# The transverse speed of sound as a search criterion across crystals that contain aluminium

This search covers 14 crystals that contain aluminium. We seek a transverse speed of sound of 6.39 km/s within 0.09 km/s. Each candidate is calculated in turn with r2SCAN in VASP.

For each candidate, the volume per atom is known from earlier calculations. The values are as follows.

```
candidate          volume per atom (Å³)
Al3GaRu2 (C2)                    13.762
Al6As5N (P31m)                   20.119
VAlO4 (Cmcm)                     10.767
AlIn2AsP2 (Cm)                   24.618
Ca2NbAlO6 (Fm-3m)                11.276
LaSc2AlN4 (P2/m)                 12.781
AlGaCo2 (Heusler)                11.344
Sr2NbAlO6 (Fm-3m)                11.815
Al4RhRu3 (Im-3m)                 13.268
ZrTiAl4O10 (Amm2)                10.642
GaAlN2 (P-4m2)                   10.910
GaAlSb2 (R3m)                    29.225
Sc2AlN3 (I4/mmm)                 10.548
TaNbAl6 (Cmmm)                   15.666
```

This trend holds for crystals that contain aluminium in earlier results: a larger volume per atom mostly means a lower transverse speed of sound. It guides the next choice.

We start with Al6As5N. It gives 3.65 km/s. Since the value is too low, we try Sc2AlN3. Its volume per atom of 10.548 Å³ is smaller. The result is 6.38 km/s. It meets the target within the tolerance. The search ends after two runs.